Which pressure brings the volume per atom of InAuTeSe (P3m1) to 30.024 Å³, within 0.200 Å³, was established by successive TPSS calculations with VASP. Calculations are available only at 0, 2, 4 and 6 GPa, so the search is confined to these settings.

The value obtained at 0 GPa, the starting point, is 31.490 Å³. Because pressure lowers the volume per atom, a result that is too high points to the side of the range where 4 GPa lies, and the run at that setting gave 28.933 Å³. From the last two runs, a linear estimate puts the target at roughly 2.3 GPa. The closest setting that can be used is 2 GPa, where the value is 30.010 Å³. This lies within the tolerance, and the search ended there.